Which strain along [100] under uniaxial stress gives W2Mo2Te5S3 (Pm) a transverse strain of 0.183 %, within 0.040 %? We answer this with optB88-vdW calculations in CP2K. We treat the settings as a discrete list: -1.5, -0.75, +0.75 and +1.5 %. A run at any value outside this list is not possible.

We begin at +0.75 %, which gives -0.171 %.

The value so far is too low. Since a crystal that is stretched in one direction usually shrinks across it, we move to -0.75 %, which gives 0.183 %.

This is within the tolerance, so the search stops here.